We ask at which pressure the density of ZnGaTlO4 (R3m) reaches 7.837 g/cm³, within 0.020 g/cm³. WC calculations in SIESTA answer this. Calculations are available only at 0, 1.5, 3 and 4.5 GPa.

A first run at 0 GPa yields 7.719 g/cm³. The value so far is too low. Since pressure raises the density, the next run uses 3 GPa. It gives 7.870 g/cm³. Runs at 0 GPa and 3 GPa bracket the target. We try 1.5 GPa, between them, and obtain 7.795 g/cm³. Between the neighbouring settings 1.5 GPa and 3 GPa, the result passes through the target of 7.837 g/cm³. Neither setting is within the tolerance. The nearest result is 7.870 g/cm³ at 3 GPa. By linear interpolation, the target would be reached at about 2.3 GPa.